Task: find the biaxial strain in the (001) plane at which the volume per atom of Ni3Si (Cu3Au type) reaches 10.27 Å³, within 0.02 Å³. We answer this with PBEsol calculations in VASP. The available settings are -1, 0, +1 and +2 %. No other values can be used.

Run 1 is at 0 %. We get 10.36 Å³.

So far the result is too high. We use a known fact here: stretching a crystal usually gives it more volume. This points to −1 %, which gives 10.26 Å³.

This lies within the tolerance. The search took two runs.